In this part I wanted to find out which of 14 crystals of space group P1 that contain oxygen has a shear modulus of 16.4 GPa, within 2.0 GPa. I calculated the shear modulus for one candidate at a time with SevenNet-0 in SevenNet 0.13.0. From earlier calculations, I already knew the volume per atom of each candidate. These values are listed here:

```
candidate     volume per atom (Å³)
Hf3WO8                       11.69
YScSiGeO7                    13.02
SiGeSnO6                     15.27
Sc2GaInO6                    12.41
Na8GeSnO6                    16.50
Li3AlGa2SO5                  10.15
ZrHf3O8                      11.77
K2Li8TaNbO10                 11.40
Hf2TiNbO8                    11.15
SiGe2SnO8                    17.95
MgZn2CdO4                    14.06
Na6Li2HfO6                   12.50
TiSiGe2N4O2                  14.30
Na8TiSiO8                    13.89
```

I chose the next candidate based on earlier results for crystals of space group P1 that contain oxygen, where a larger volume per atom usually comes with a lower shear modulus.

The first candidate I calculated was Hf3WO8, and its shear modulus came out as 66.4 GPa.

Because the result was too high, I looked for a larger volume per atom and chose SiGe2SnO8 at 17.95 Å³. I got 17.4 GPa.

This crystal is the one I was looking for, so the search ended there.